Among 10 films that contain oxygen, we want one whose ionisation energy is 5.160 eV, within 0.200 eV. The ionisation energy is calculated for each candidate in turn, with HISS in the unnamed plane-wave code. The geometries were taken as relaxed with r2SCAN, a different method from the one used for these results. From earlier calculations, the candidates have the following values of band gap:

\begin{tabular}{lrrr}
\hline
candidate & crystal structure & film & band gap (eV) \\
\hline
Sr2FeO3(010) & Immm & 7.6 Å & 2.743 \\
Mg4NiO5(100) & C2/m & 8.6 Å & 0.871 \\
BiVO4(101) & I4\_1/a & 14.0 Å & 4.125 \\
Cu2O(311) & Pn-3m & 6.4 Å & 2.381 \\
AuO(110) & P2\_1/c & 7.8 Å & 0.983 \\
BaSrCa2Sb2O(100) & I4mm & 4.8 Å & 1.185 \\
NiAsO4(110) & I4\_1md & 13.2 Å & 2.006 \\
Ba3IrO6(010) & C2/m & 6.0 Å & 2.806 \\
SiO2(101) & P4\_12\_12 & 12.3 Å & 8.518 \\
V2O5(100) & Pmmn & 3.5 Å & 4.801 \\
\hline
\end{tabular}

Earlier results for films that contain oxygen show that a larger band gap mostly goes with a higher ionisation energy. We use that to guide the choice. Starting with Sr2FeO3(010), we get an ionisation energy of 3.927 eV. That is too low, so we move to a crystal with a larger band gap: BiVO4(101), at 4.125 eV. It gives 7.253 eV. A linear estimate from the last two points lands at about 3.255 eV for band gap. The closest remaining candidate is Ba3IrO6(010) (2.806 eV), which gives 5.133 eV. This crystal fits the requirement, which wraps up the search after three runs.